The aim is to find the biaxial strain in the (001) plane at which the density of Rb2Se (antifluorite) equals 3.09 g/cm³ to within 0.01 g/cm³. Calculations were performed with r2SCAN in VASP 6.6.1. Within this data set, the setting takes the values -1.2, 0, +1.2 and +2.4 % only.

The search starts at 0 %, with a result of 3.18 g/cm³.

Because stretching a crystal usually lowers its density and the present value is too high, setting +2.4 % was taken next. It gave 3.09 g/cm³.

This meets the target: +2.4 %, with 3.09 g/cm³, after two runs.